Calculations with r2SCAN+D3(BJ) in VASP 6.6.1 are made one candidate at a time to find which of 10 crystals that contain selenium has an effective electron mass of 0.50 mₑ, within 0.02 mₑ. All structures were relaxed with PBEsol before these calculations. For each candidate, the band gap from previous calculations is given in the table below.

<table>
<tr><th>candidate</th><th>band gap (eV)</th></tr>
<tr><td>MgCd2SeS2 (I-4m2)</td><td>1.932</td></tr>
<tr><td>Bi2SeCl2O (P-4m2)</td><td>1.171</td></tr>
<tr><td>Cd5SnSe4S2 (P3m1)</td><td>1.004</td></tr>
<tr><td>Cd5HgSe4S2 (P3m1)</td><td>0.591</td></tr>
<tr><td>CsInSe3 (P2_1/c)</td><td>1.792</td></tr>
<tr><td>Ge2SeS3 (C2)</td><td>2.381</td></tr>
<tr><td>Ge2Se3S (C2)</td><td>1.829</td></tr>
<tr><td>Al2GaInSe6 (R3)</td><td>0.785</td></tr>
<tr><td>Cd6TeSe5 (R3)</td><td>1.089</td></tr>
<tr><td>ZnCd5Se4S2 (P3m1)</td><td>1.177</td></tr>
</table>

Earlier results for crystals that contain selenium show that a larger band gap mostly comes with a larger effective electron mass. This trend guides the choice of candidates.

1. For Cd5HgSe4S2, the first candidate, the effective electron mass comes out as 0.08 mₑ.
2. This is below the target, so the next candidate has a larger band gap: Ge2Se3S, with a band gap of 1.829 eV. It gives 0.56 mₑ.
3. A linear estimate based on the last two results points to a band gap of about 1.674 eV, and CsInSe3, the nearest remaining candidate at 1.792 eV, yields 0.50 mₑ.

This matches the target within the tolerance, so this crystal is the one sought.